### Searching films with (111) faces for a wanted work function

Using PBEsol in the unnamed code, the work function was calculated for one candidate at a time, to find which of 12 films with (111) faces reaches 3.954 eV, within 0.080 eV. For reference, here is the mean nearest-neighbour distance of every candidate, taken from previous calculations.

| candidate | crystal structure | film | mean nearest-neighbour distance (Å) |
|---|---|---|---|
| LaCeAl6(111) | – | 10 Å, La at the surface | 2.869 |
| Ti2Co3Pt15(111) | – | 11 Å, Ti at the surface | 2.681 |
| Ni2CuSi3(111) | – | 12 Å, Cu at the surface | 2.253 |
| TaMnPt6(111) | – | 9 Å, Ta at the surface | 2.671 |
| GdPt3(111) | Cu3Au type | 7.1 Å | 2.841 |
| In8Ag3Au(111) | Pm-3m | 7.6 Å | 2.806 |
| AcLaY2(111) | – | 9 Å, Y at the surface | 3.546 |
| Th2Sn3Pb3(111) | – | 11 Å, Sn at the surface | 3.249 |
| GdScPt6(111) | – | 9 Å, Sc at the surface | 2.788 |
| Ti2Ni3Pt3(111) | – | 9 Å, Ni at the surface | 2.474 |
| Fe3Pt(111) | Cu3Au type | 6.4 Å | 2.577 |
| Ni3Cu(111) | Cu3Au type | 8.1 Å | 2.434 |

Within films with (111) faces, the mean nearest-neighbour distance and the work function have mostly moved in opposite directions in earlier results: a larger mean nearest-neighbour distance, a smaller work function. That helps decide where to look. The first candidate is Ni2CuSi3(111), whose work function comes out at 4.270 eV. The result lies above the target. We therefore moved to a larger mean nearest-neighbour distance and tried Ni3Cu(111) (2.434 Å), which gives 5.215 eV. Contrary to the rule of thumb, Ni3Cu(111) took the value further from the target. The mean nearest-neighbour distance is evidently not the only factor, so the search carries on. Since the value is too high, the next candidate should have a larger mean nearest-neighbour distance. That is LaCeAl6(111), at 2.869 Å, and it yields 3.209 eV. A linear estimate from the last two results points to a mean nearest-neighbour distance near 2.707 Å. The closest remaining candidate is Ti2Co3Pt15(111), at 2.681 Å, which yields 5.371 eV. A straight-line estimate through the last two results lands at a mean nearest-neighbour distance of about 2.804 Å. Since In8Ag3Au(111), at 2.806 Å, is closest among the rest, it was run next and gave 3.997 eV. This crystal is the one we were looking for, so the search stops here.